## Finding a target minimum optical phonon frequency within crystals of space group F222

The search covers 8 crystals of space group F222. Goal: a minimum optical phonon frequency of 109 cm⁻¹, within 3 cm⁻¹. Each candidate is run separately with PBE in the unnamed code.

The volume per atom of every candidate is known from earlier calculations and listed below.

```
candidate   volume per atom (Å³)
ZnCdSb4                    30.61
ZnCdAs4                    24.11
ZrTiSi2Ge2                 16.39
HfTiSi2Ge2                 16.17
TiNbSi2Ge2                 15.37
Sc2Ta2GaAs                 18.27
ZnCdP4                     20.87
TiTaSi2Ge2                 15.34
```

Among crystals of space group F222, those with a larger volume per atom mostly have a lower minimum optical phonon frequency, according to earlier results. The choice follows that.

Starting with ZnCdAs4 gives 44 cm⁻¹. Below target, so TiTaSi2Ge2 is chosen for its smaller volume per atom of 15.34 Å³. It yields 120 cm⁻¹. Linear estimate from the last two results: a volume per atom near 16.61 Å³. Of the remaining candidates, ZrTiSi2Ge2, at 16.39 Å³, comes nearest. Result: 108 cm⁻¹. This is the crystal that was looked for.